Which biaxial strain in its plane gives GaInSe2 (single layer) a band gap of 0.689 eV? The tolerance is 0.040 eV. Runs with PBE in GPAW settle this. Only the settings 0, +1.2, +2.4 and +4.8 % are available for runs.

Run one is at 0 %. It gives 1.413 eV.

The first setting tried was the outermost one available. The value it produced was too high. Only one direction is left open. The next run uses +2.4 % and returns 1.003 eV.

A straight line through the last two runs reaches the target at about +4.2 %. The nearest available setting is +4.8 %. It gives 0.666 eV.

This is close enough to the target. No further runs are needed.